Among 16 crystals of four elements, the crystal with a volume per atom of 10.0 Å³, within 0.6 Å³, was searched for by calculating candidates individually with RPBE in VASP.

The candidates and their known mean atomic masses are listed in the table below.

```
candidate    structure  mean atomic mass (u)
LaYTi2O6         Fm-3m                  42.0
CdGeBiN           P3m1                 102.0
HfTiGe2O8         Immm                  41.6
ZrTi2VSi4         Pmmm                  43.8
Cs2TaNbS6        Fm-3m                  73.2
YScAl2O6         I-42m                  28.4
LaLu2YO6        P4/mmm                  67.4
BiSbN2Cl2         Cmmm                  71.6
GaInAsP           P3m1                  72.6
ScAl2InO6        I-42m                  31.0
ZrHfTiN3          P3m1                  59.9
Sr2CuWSe6        Fm-3m                  89.6
ZrHf2TaN4        I-4m2                  85.6
HfTiSn2O6       P4/mmm                  56.0
Co2Ni2Pt3Ru       P4mm                 115.2
Ta3NbV2N6           P3                  68.5
```

The selection relied on a trend seen in earlier results for crystals of four elements, in which a higher mean atomic mass usually accompanies a larger volume per atom.

The first candidate, CdGeBiN, gave a volume per atom of 25.4 Å³.

With the result above the target, the search moved to HfTiGe2O8, whose mean atomic mass is lower at 41.6 u, and obtained 11.0 Å³.

To lower the value, a candidate with a lower mean atomic mass was selected. ScAl2InO6, with 31.0 u, gave 10.2 Å³.

The target is met by ScAl2InO6, with a value of 10.2 Å³, after three runs.